Finding the pressure that gives Ba2CdGeO5 (Pmm2) the mean nearest-neighbour distance I want

The aim is to locate the pressure for which the mean nearest-neighbour distance of Ba2CdGeO5 (Pmm2) comes to 2.0818 Å within 0.0030 Å, using r2SCAN in VASP. The calculations can only be done at 0, 3, 6 and 12 GPa, not at values in between.

The search begins at 0 GPa, which gives 2.1147 Å. The value so far is too high, and since pressure usually brings the atoms closer together, the next setting to try is 3 GPa, which gives 2.0959 Å. From a straight line through the last two runs, the target should be met at around 5.2 GPa. The closest setting is 6 GPa, and it gives 2.0807 Å. So 6 GPa is the answer, giving 2.0807 Å, and the search needed three runs.